Choice of the biaxial strain in the (0001) plane for a prescribed density of Sn4TeS7 (R3m)

Calculations with LDA (VASP) are used to find the biaxial strain in the (0001) plane that brings the density of Sn4TeS7 (R3m) to 4.734 g/cm³, within 0.010 g/cm³. Calculations are available only at the following settings: -1, 0, +1 and +2 %.

The search starts at 0 %, giving 4.828 g/cm³. It is known that stretching a crystal usually lowers its density. As the value so far is too high, the search moves to +1 %, which gives 4.762 g/cm³. The change was in the right direction but insufficient. Continuing to +2 % gives 4.694 g/cm³. No available setting reproduces 4.734 g/cm³ within the tolerance. The results for +1 % and +2 %, which are neighbours, lie on either side of it. Of the two, +1 % is closer, at 4.762 g/cm³. A linear estimate between them gives about +1.4 %.